# Finding the share of Te replaced by S that gives W3MoTe4Se4 (Pm) the wanted lattice parameter a

To find out at which share of Te replaced by S the lattice parameter a of W3MoTe4Se4 (Pm) equals 5.622 Å within 0.010 Å, a series of PBE+D3(BJ) runs was made in GPAW 26.7.0. Runs exist for 0, 25, 50, 75 and 100 % and for no other settings.

Starting at 50 %, we get 5.694 Å.

Too high so far. To see which way the value moves, we add a run at 25 %, which gives 5.759 Å.

Drawing a straight line through the last two results puts the target near 78 %. The nearest setting we can use is 75 %, with a result of 5.617 Å.

That counts as a match for the target, and the search ends here after three runs.